It was to be found which of 13 crystals of three elements reaches a band gap of 1.67 eV, within 0.10 eV. For this, the candidates were calculated one at a time with PBE0@PBE, using GPAW. The crystal structures had been relaxed with PBE before these calculations were made.

The mean atomic mass is already known for every candidate and is listed below:

<table>
<tr><th>candidate</th><th>structure</th><th>mean atomic mass (u)</th></tr>
<tr><td>Al3Ga2As5</td><td>Imm2</td><td>59.50</td></tr>
<tr><td>HfSnO4</td><td>P-4m2</td><td>60.20</td></tr>
<tr><td>Zr5SiN8</td><td>I-4</td><td>42.59</td></tr>
<tr><td>NaTaO3</td><td>R3c</td><td>50.39</td></tr>
<tr><td>NaIO4</td><td>I4_1/a</td><td>35.65</td></tr>
<tr><td>Zr3HfO8</td><td>P-4m2</td><td>48.35</td></tr>
<tr><td>SrSnSe2</td><td>P4/mmm</td><td>91.07</td></tr>
<tr><td>SrPbO3</td><td>Imma</td><td>68.56</td></tr>
<tr><td>MgZn3O4</td><td>Pm-3m</td><td>35.56</td></tr>
<tr><td>RbSnBr3</td><td>cubic perovskite</td><td>88.78</td></tr>
<tr><td>Ga3AlN4</td><td>Cm</td><td>36.52</td></tr>
<tr><td>CdAl2O4</td><td>spinel</td><td>32.91</td></tr>
<tr><td>SrMg2Sb2</td><td>P-3m1</td><td>75.95</td></tr>
</table>

For crystals of three elements, a higher mean atomic mass has been found in earlier results to go mostly with a smaller band gap. The choice was guided by this.

For Zr3HfO8, the first candidate, the band gap came out as 6.86 eV. Too high a result was obtained, and the next candidate, SrSnSe2, was picked for its higher mean atomic mass of 91.07 u. Its result is 1.00 eV. A linear estimate from the last two results places the target at a mean atomic mass of about 86.19 u. The nearest remaining candidate is RbSnBr3, at 88.78 u, which gave 1.60 eV. This lies within the tolerance, and the search was stopped after three runs, with this crystal as the result.